Candidates: 12 crystals that contain lithium. Target Drude plasma energy: 3.375 eV, within 0.100 eV. Method: PBE in Quantum ESPRESSO, one candidate at a time.

Earlier calculations give the Fermi velocity of each candidate:

```json
[
  {"candidate": "Li2AgPb (F-43m)", "mean Fermi velocity (×10⁵ m/s)": 9.842},
  {"candidate": "LiMg2Zn (Heusler)", "mean Fermi velocity (×10⁵ m/s)": 10.905},
  {"candidate": "LiHg (CsCl type)", "mean Fermi velocity (×10⁵ m/s)": 11.624},
  {"candidate": "Li2AgSn (F-43m)", "mean Fermi velocity (×10⁵ m/s)": 9.892},
  {"candidate": "LiMg2Ga (Heusler)", "mean Fermi velocity (×10⁵ m/s)": 6.864},
  {"candidate": "LiAl2Ir (Heusler)", "mean Fermi velocity (×10⁵ m/s)": 7.659},
  {"candidate": "BaLi2 (P6/mmm)", "mean Fermi velocity (×10⁵ m/s)": 4.393},
  {"candidate": "LiMg2Tl (Heusler)", "mean Fermi velocity (×10⁵ m/s)": 7.633},
  {"candidate": "Li2InAg (F-43m)", "mean Fermi velocity (×10⁵ m/s)": 10.228},
  {"candidate": "LiPd2Ge (Heusler)", "mean Fermi velocity (×10⁵ m/s)": 7.002},
  {"candidate": "LiGa2 (fluorite)", "mean Fermi velocity (×10⁵ m/s)": 11.606},
  {"candidate": "LiAg2Ge (Heusler)", "mean Fermi velocity (×10⁵ m/s)": 9.864}
]
```

Among crystals that contain lithium, a higher Fermi velocity mostly goes with a higher Drude plasma energy. Earlier results show this. The choice of candidate follows it.

The first candidate is Li2AgPb. Its Drude plasma energy comes out at 6.145 eV. The result exceeds the target. So the search moves to a lower Fermi velocity, picking LiMg2Ga (6.864 ×10⁵ m/s). The result is 4.438 eV. Linear estimate for the Fermi velocity: about 5.010 ×10⁵ m/s. Nearest remaining candidate: BaLi2, at 4.393 ×10⁵ m/s. Result: 3.358 eV. The result for BaLi2 is 3.358 eV, which meets the target. The search is done.